The target is a mean nearest-neighbour distance of 2.113 Å for Ga2PN (P3m1), with a tolerance of 0.003 Å. The setting varied is the biaxial strain in the (0001) plane. Each run uses SevenNet-l3i5 in SevenNet. Runs were possible only at the settings -3, -1.5, 0, +1.5 and +3 %.

We begin at 0 %. The result is 2.085 Å. The result so far is too low. It is known that stretching a crystal usually moves its atoms apart. The next run therefore uses +1.5 %. It gives 2.099 Å. The last two runs suggest, on a straight line, a setting of about +3.0 %. The closest available choice is +3 %, which gives 2.111 Å. This is close enough to the target value of 2.113 Å. The search therefore ends.